## Finding the biaxial strain in the (10-10) plane at which BiFeO3 (R3c) reaches a wanted strain normal to the plane

For BiFeO3 (R3c), we ask which biaxial strain in the (10-10) plane gives a strain normal to the plane of -1.8 %, with a tolerance of 0.2 %, and answer it with PBEsol runs in VASP. Runs can be performed at -2, -1, +1 and +2 %, but not at any intermediate setting.

Our first run is at -1 % and gives 1.0 %. The value we have is too high, and a crystal that is stretched in a plane usually gets thinner across it. This places the next run at +2 %, which returns -1.9 %. This lies within the tolerance, which completes the search. By interpolation, the setting for exactly -1.8 % is close to +1.90 %.